To find the biaxial strain in its plane at which NbReS4 (single layer) attains a mean nearest-neighbour distance of 2.4030 Å, within 0.0010 Å, we performed a series of PBEsol calculations with GPAW 26.7.0. Since runs are possible only at 0, +1.2, +2.4 and +4.8 %, the answer is restricted to these values.

The first calculation, at 0 %, gives 2.3891 Å.

It is known that stretching a crystal usually moves its atoms apart. As the current result was too low, this pointed to +1.2 % as the next setting, and the run there gave 2.3958 Å.

The straight line defined by the last two results crosses the target at approximately +2.5 %, so the next run was made at +2.4 %, the nearest available setting. It yields 2.4029 Å.

The result is thus within the tolerance, and the search concluded after three runs in total.

All calculations referred to in the preceding paragraphs are gathered in the table below, listed chronologically.

```
strain (%),mean nearest-neighbour distance (Å)
0,2.3891
1.2,2.3958
2.4,2.4029
```